### Selection of sheets that contain selenium by density of states near the Fermi level

Among 8 sheets that contain selenium, one is sought whose density of states near the Fermi level equals 0.377 states/eV per atom, to within 0.010 states/eV per atom. Candidates are calculated one after another with vdW-DF-cx, using SIESTA.

Previous calculations have established the mean nearest-neighbour distance of each candidate, and these values are summarized in the table.

| candidate | form | mean nearest-neighbour distance (Å) |
|---|---|---|
| ScGeSbSe4 | 2 layers | 2.71 |
| HfMoSe4 | single layer | 2.60 |
| VPt2Se6 | single layer | 2.54 |
| Pt3Te2Se4 | 2 layers | 2.60 |
| HfTaSe4 | single layer | 2.63 |
| ZrTeSe | single layer | 2.76 |
| NbMoSe4 | 2 layers | 2.57 |
| VMoSe4 | single layer | 2.52 |

Among sheets that contain selenium, previous calculations indicate that a larger mean nearest-neighbour distance generally accompanies a lower density of states near the Fermi level. The search is directed accordingly. The search begins with VMoSe4, for which the calculation gives 0.549 states/eV per atom. Since the value exceeds the target, the search turns to a crystal with a larger mean nearest-neighbour distance, namely HfTaSe4 (2.63 Å). The result is 0.378 states/eV per atom. Accordingly, this is the crystal sought, and no further candidates need to be examined.